Tuning S (C2/m) to a target mean nearest-neighbour distance by way of the pressure

This search looks for the pressure that brings the mean nearest-neighbour distance of S (C2/m) to 1.8691 Å, within 0.0007 Å, using r2SCAN+D3(BJ) in GPAW. The settings open to us are limited to 0, 2, 4 and 8 GPa.

At 0 GPa the result is 1.8833 Å.

Pressure usually brings the atoms closer together. With the current value too high, that points to 2 GPa, which gives 1.8791 Å.

Drawing a straight line through the last two results puts the target near 6.8 GPa. Next run at 8 GPa, the nearest available, gives 1.8692 Å.

The search ends with this run, as the result lies within the tolerance.